# Finding the biaxial strain in the (001) plane for a target volume per atom in Rb2LuYMg8Sb8 (C2/m)

The goal is the biaxial strain in the (001) plane at which Rb2LuYMg8Sb8 (C2/m) has a volume per atom of 29.7 Å³, to within 0.1 Å³. Runs use PBEsol in VASP. Runs are restricted to -2, -1, 0, +1 and +2 %, and no other settings can be requested.

The search begins at 0 %, with a result of 29.0 Å³. Stretching a crystal usually gives it more volume. With the value so far too low, the search continues at +1 %, which yields 29.3 Å³.

A straight line through the two latest runs hits the target near +2.3 %, so the next run is at +2 %. It gives 29.7 Å³. The result lies within the tolerance, and the search ends after three runs.